We have 13 crystals of space group R-3m. We look for one with a density of 7.3 g/cm³, within 0.4 g/cm³. Each candidate is calculated separately with PBEsol, using the unnamed plane-wave code. The mean atomic mass of each candidate is already known. It is listed below.

```
candidate  mean atomic mass (u)
I                           127
Y                            89
CaIrN2                       65
GaP                          50
Fe                           56
Co                           59
CuPd                         85
AgCl                         72
NiAu                        128
K                            39
MgO2                         19
Hf3N2                       113
K2Sn2O3                      52
```

What do earlier results tell us? For crystals of space group R-3m, the density is mostly higher when the mean atomic mass is higher. We pick candidates with this in mind.

Start with NiAu. Its density is 15.2 g/cm³. This is too high. So we pick a crystal with a lower mean atomic mass: CaIrN2, with 65 u. It gives 9.6 g/cm³. By a linear estimate, the target needs a mean atomic mass of about 39 u. The nearest crystal left is K, with 39 u. Its value is 0.9 g/cm³. A straight line through the last two results puts the target at a mean atomic mass of about 58 u. Of the crystals left, Co comes nearest, with 59 u. It gives 9.5 g/cm³. Too high. We move to a lower mean atomic mass and choose GaP (50 u). This gives 4.1 g/cm³. Draw a straight line through the last two points. It meets the target near a mean atomic mass of 55 u. The closest remaining candidate is Fe (56 u). The result is 7.1 g/cm³. This crystal meets the target of 7.3 g/cm³. We stop after six runs.